Identifying a crystal with a target mean nearest-neighbour distance among crystals that contain germanium

The task was to identify which of 13 crystals that contain germanium has a mean nearest-neighbour distance of 2.60 Å within 0.03 Å. The mean nearest-neighbour distance was computed successively for individual candidates with r2SCAN+D3(BJ)-ATM in the unnamed plane-wave code. For all candidates, the mean atomic mass is known in advance, as listed below.

```
candidate   structure  mean atomic mass (u)
V3Ge            Pm-3n                    56
Ge2SnSe3S3       P31m                    66
Pt2Ge          I4/mmm                   154
VGe2           P6_222                    65
Si2GeSnO8          Pm                    31
TiWSi2Ge2        F222                    72
GeBiTe3         P-31m                   133
Zn2SiGeP4         I-4                    44
W2MoSi3Ge3         C2                    85
TiGeO4          I-4m2                    31
SiGeO4        P-42_1m                    27
Hf3Ge3N8         Imm2                    62
Ca2Ge3O8         C2/m                    33
```

For crystals that contain germanium, earlier results indicate that the mean nearest-neighbour distance is mostly larger where the mean atomic mass is higher. The search made use of this relation. The first candidate, V3Ge, gives a mean nearest-neighbour distance of 2.43 Å. The value lies below the target. The next candidate, W2MoSi3Ge3, has a higher mean atomic mass of 85 u and gives 2.59 Å. The result for W2MoSi3Ge3, 2.59 Å, lies within the tolerance, and the search ends after two runs.